To find which of 10 crystals of three elements has a maximum zone-centre phonon frequency without LO shift of 546 cm⁻¹ within 10 cm⁻¹, candidates are calculated singly with SevenNet-0 in SevenNet. The following values of bulk modulus come from earlier calculations on the candidates.

| candidate | structure | bulk modulus (GPa) |
|---|---|---|
| Ta2Ru9W | P4/mmm | 282.7 |
| LaFeS3 | cubic perovskite | 84.0 |
| Ta6CN2 | P-31m | 274.3 |
| Mn5Ni4Pt | P4/mmm | 159.7 |
| VMoSi4 | C2/m | 201.2 |
| Ce2ZrS6 | P-3m1 | 79.8 |
| Ta3Nb2N5 | P-6m2 | 332.5 |
| Li3Ag3Sn2 | Pmm2 | 47.5 |
| YZrHf2 | Pmm2 | 80.5 |
| Ta2VN3 | Amm2 | 317.4 |

Earlier results for crystals of three elements show that those with a higher bulk modulus mostly have a higher maximum zone-centre phonon frequency without LO shift. This trend guided the choice of candidates.

The first candidate is Ta3Nb2N5, with a maximum zone-centre phonon frequency without LO shift of 605 cm⁻¹. Since the value is above the target, Ta6CN2 is chosen for its lower bulk modulus of 274.3 GPa. Its result is 543 cm⁻¹. The crystal matches the target of 546 cm⁻¹. The search ends after two runs.